### Which of the crystals that contain carbon has the wanted mean nearest-neighbour distance

Search over 11 crystals that contain carbon. Target mean nearest-neighbour distance: 1.822 Å within 0.020 Å. Each candidate is a separate PBE calculation in the unnamed code.

The table lists the mean atomic mass of all candidates, known beforehand.

```
candidate     structure  mean atomic mass (u)
YNbInC           P6_3mc                    77
Ti3NbAl2C2         P3m1                    39
HfTaCN              R3m                    96
Ge3C              P-6m2                    57
Ge5C7              P3m1                    37
Ti3Al2W3C4        P-3m1                    66
Cs3KPt2C4          P3m1                    88
Hf2TiCN2           Imm2                    74
MoSiC2           P6_3mc                    37
Zr3HfNb2C3N3       P31m                    60
SiGe2C             Pmm2                    46
```

Known trend for crystals that contain carbon: mean atomic mass and mean nearest-neighbour distance mostly rise together. The choice of candidates follows this.

Ti3NbAl2C2 is calculated first. It gives 2.313 Å. The result is above the target. Ge5C7 has a lower mean atomic mass (37 u) and is tried next. It gives 1.817 Å. This is the crystal the search was for. The search ends.